Find, among 8 crystals of space group P-3m1, one with a minimum direct gap of 1.8 eV within 0.1 eV. Each candidate is calculated in turn with LAK in VASP 6.6.1. The table below lists the mean atomic mass of each candidate, known in advance.

```
candidate  mean atomic mass (u)
Sc2GaN3                      34
Rb2PtC2                      78
SnPb2S3                     105
YScAl2O6                     28
Rb2PtSi2                     84
AlIn2N3                      50
Sc2AlN3                      26
Sc2InN3                      41
```

Guide: in earlier results for crystals of space group P-3m1, the minimum direct gap is mostly smaller where the mean atomic mass is higher.

1. We start with Sc2AlN3: 2.5 eV.
2. Since the value is too high, Sc2InN3 follows, its mean atomic mass being higher at 41 u. It yields 2.7 eV.
3. Against the rule of thumb, Sc2InN3 lands further from the target. Clearly mean atomic mass alone does not decide, and we continue. To bring the value down, we choose a higher mean atomic mass. AlIn2N3 has 50 u and gives 1.8 eV.

This is the crystal sought, found after three runs.